### Finding a target transverse speed of sound among crystals of space group I4/mmm

Which of 13 crystals of space group I4/mmm has a transverse speed of sound of 3.2 km/s, within 0.1 km/s? The transverse speed of sound is calculated for one candidate at a time with PBEsol in the unnamed code. The mean atomic mass of each candidate is already known and listed below.

```
candidate,mean atomic mass (u)
Ti2TaW5,149.49
Cs3KI2Cl2,95.32
Ba3Y2O6,62.35
NbAl3,43.46
Nb8Au,104.47
K2Na2I2O,56.28
Y3InN4,54.70
V7Co,51.94
Lu3InN4,86.97
Pd3Mo,103.80
TaMo2,124.28
Al4Co2RhRu,53.72
Sr2AlO4,38.03
```

For crystals of space group I4/mmm, the transverse speed of sound mostly falls as the mean atomic mass rises. Earlier results show this. The choice of the next candidate follows it.

Starting with Ba3Y2O6 gives 2.5 km/s.

Too low. Sr2AlO4 is chosen next for its lower mean atomic mass of 38.03 u. The result is 3.5 km/s.

A linear estimate from the last two results gives a mean atomic mass of about 45.33 u. The closest remaining candidate is NbAl3, at 43.46 u. The result is 4.9 km/s.

NbAl3 did not behave as the rule of thumb expects. Its result went further from the target. So the mean atomic mass alone does not decide. Since the value is too high, we look for a higher mean atomic mass. K2Na2I2O has 56.28 u, and its result is 1.6 km/s.

A straight line through the last two results puts the target at a mean atomic mass of about 50.06 u. Of the candidates left, V7Co comes nearest, with 51.94 u. It gives 3.2 km/s.

This crystal is the one sought. The search ends.